We had 13 crystals that contain tin and wanted one with a mean nearest-neighbour distance of 1.9419 Å, give or take 0.0400 Å. Each candidate took its own SevenNet-0 calculation in SevenNet 0.13.0, one after the other.

What we knew going in was the mean atomic mass of each candidate, shown below.

```
candidate   structure  mean atomic mass (u)
TiSnPb2O6        Pmm2                 67.70
Si4GeSn2          R3m                 60.34
Ca2HfSnO6        Amm2                 47.34
HfTiSiSnO8      I-4m2                 41.76
LiNi3Cu3Sn       Amm2                 61.55
CaAl2SnO6         R-3                 30.87
GeSnO4         Pmn2_1                 42.56
BaSn2       CdI2 type                124.92
Sn2TeS           R-3m                 99.27
CaNbSnPbO6      F-43m                 55.49
CuAu2Sn3         R-3c                135.60
Si4Sn3C            Pm                 60.06
Sr3HfSn2O9     P4/mmm                 54.85
```

Earlier work on crystals that contain tin had shown that a higher mean atomic mass mostly meant a larger mean nearest-neighbour distance, so we chose accordingly. First up was Sn2TeS. Its mean nearest-neighbour distance was 3.0094 Å. That was too high, so the next crystal had a lower mean atomic mass. It was CaAl2SnO6, with 30.87 u, and it gave 1.9628 Å. So this was the crystal we had been looking for.